We want the strain along [010] under uniaxial stress that brings the volume per atom of MgZn2CdO4 (Amm2) to 13.711 Å³. A deviation of up to 0.006 Å³ is accepted. The runs use MACE-MPA-0+D3(BJ), in MACE 0.3.16. The available settings are -0.75, 0, +0.75 and +1.5 %. No others can be run.

At +1.5 %, the starting point, the value is 13.793 Å³. So far the value is too high. Since stretching a crystal usually gives it more volume, the search moves to 0 %. The result is 13.709 Å³. The target is met, so the search finishes.